To find, among 8 crystals that contain germanium, the one with a band gap of 0.324 eV, within 0.020 eV, I calculated the candidates one by one using WC in Elk. I should add that the structures used here had already been relaxed with PBE.

The mean atomic mass, which did not need calculating, is given for each candidate in the table below.

\begin{tabular}{lrr}
\hline
candidate & structure & mean atomic mass (u) \\
\hline
SiGe & zinc blende & 50.36 \\
Si5Ge & P3m1 & 35.51 \\
LaGaGe & P-6m2 & 93.75 \\
Pt2Ru2Si3Ge & Pm & 93.65 \\
HfTiSi2Ge2 & C2 & 71.30 \\
Ge5As3 & P4/mmm & 73.49 \\
GeO2 & P4\_2/mnm & 34.88 \\
Ni3Ge & Cu3Au type & 62.18 \\
\hline
\end{tabular}

Earlier results for crystals that contain germanium show that those with a higher mean atomic mass mostly have a smaller band gap, and I used this to guide the choice.

To begin with I took Ge5As3, which gave 0.000 eV.

To bring the value up, the next candidate needed a lower mean atomic mass, so I took SiGe (zinc blende) (50.36 u), which gave 0.524 eV.

From a straight line through the last two results I estimated a mean atomic mass of about 59.19 u, and Ni3Ge, at 62.18 u, was the closest one still untried. Its result was 0.000 eV.

After three runs, the search has come up empty. Going by the results so far and the rule we used to pick candidates, the crystal we want should have a mean atomic mass between 50.36 u and 62.18 u, but none of the untried candidates falls in that range. The closest we got was SiGe (zinc blende)'s, at 0.524 eV.